# Tuning the Fermi velocity of InAuPdPt (Pmm2) by biaxial strain in the (001) plane

The task is to find the biaxial strain in the (001) plane that brings the Fermi velocity of InAuPdPt (Pmm2) to 8.49 ×10⁵ m/s within 0.02 ×10⁵ m/s. To this end, calculations were performed with PBE in CP2K. Only the settings -1, -0.5, 0, +0.5 and +1 % are open to calculation in the present work.

The initial run was made at 0 % and produced 8.31 ×10⁵ m/s.

As the value is too low and the direction of the dependence is not yet known, a second run followed at -1 %, with the result 8.49 ×10⁵ m/s. The tolerance is met, and the search is accordingly closed.